Finding the biaxial strain in the (0001) plane at which Ti3NbN4 (R-3m) reaches a set mean nearest-neighbour distance

Using PET-OMat-S in UPET, I search for the biaxial strain in the (0001) plane that gives Ti3NbN4 (R-3m) a mean nearest-neighbour distance of 2.161 Å, with a tolerance of 0.002 Å. The available settings are 0, +1.5, +3 and +4.5 %. I cannot run the calculation at any other value.

My first run is at 0 % and gives 2.136 Å.

The value so far is too low. Since stretching a crystal usually moves its atoms apart, I moved to +3 %, which gave 2.160 Å. This result is close enough to the target of 2.161 Å, and I end the search after two runs.